# Locating a crystal with a given work function among sheets that contain niobium

Among 10 sheets that contain niobium, the one with a work function of 6.337 eV, within 0.050 eV, is sought. The work function is calculated for one candidate at a time, with rev-vdW-DF2 in CP2K. For each candidate, mean nearest-neighbour distance has already been calculated. The results are given in the table.

```
candidate          form  mean nearest-neighbour distance (Å)
NbMoSe4    single layer                                2.576
NbMoTe4    single layer                                2.801
HfNbS4         2 layers                                2.503
NbWS4      single layer                                2.427
NbSe2      single layer                                2.626
Nb2PdS6    single layer                                2.416
Nb2WMoSe8  single layer                                2.570
NbWSe4     single layer                                2.567
NbO2       single layer                                2.086
NbWTe3S    single layer                                2.616
```

Earlier results for sheets that contain niobium show that those with a larger mean nearest-neighbour distance mostly have a smaller work function. This is used to guide the choice. The first candidate is NbWTe3S. Its work function comes out as 5.053 eV. The result is too low. A smaller mean nearest-neighbour distance is therefore sought. Nb2PdS6 is chosen (2.416 Å), and it gives 5.821 eV. The value is too low. The next candidate, NbO2, has a smaller mean nearest-neighbour distance (2.086 Å). For it, 7.688 eV is obtained. Among the untried candidates, none has a mean nearest-neighbour distance between 2.086 Å and 2.416 Å. This interval is where the wanted crystal is expected, given the results so far and the search rule. The search is therefore ended without a hit. The closest value was 5.821 eV, for Nb2PdS6.